For Lu3YNi4Sb4 (P-43m), the pressure is sought at which the density comes to 9.755 g/cm³ (within 0.040 g/cm³). Calculations with PBEsol in the unnamed code were used for this. Calculations can be carried out at 0, 3, 6, 9 and 12 GPa only.

A first calculation was made at 0 GPa, giving 9.300 g/cm³. The value so far is too low. Since pressure raises the density, the next run uses 3 GPa, which gives 9.551 g/cm³. The linear estimate based on the last two points is about 5.4 GPa. Since 6 GPa is the nearest setting that can be used, it was run next and yields 9.780 g/cm³. That lies within the tolerance, and no further runs were needed.